The task was to find the strain along [100] under uniaxial stress that brought the minimum direct gap of SiGeO4 (Cmmm) to 3.38 eV, within 0.01 eV. Each run was an r2SCAN calculation done in GPAW. Before these calculations, the crystal structures had been relaxed with PBE. We restricted ourselves to -2, -1, 0, +1 and +2 %, because no calculations could be carried out at any other setting.

As a starting point we chose 0 %. The result was 3.42 eV. We were above the target and did not yet know the direction, so we tested -2 %. The result was 3.51 eV. The last two runs defined a straight line, which met the target at about +0.9 %. We chose +1 % as the nearest setting, and it gave 3.38 eV. Since this was close enough to the target of 3.38 eV, no further runs were needed.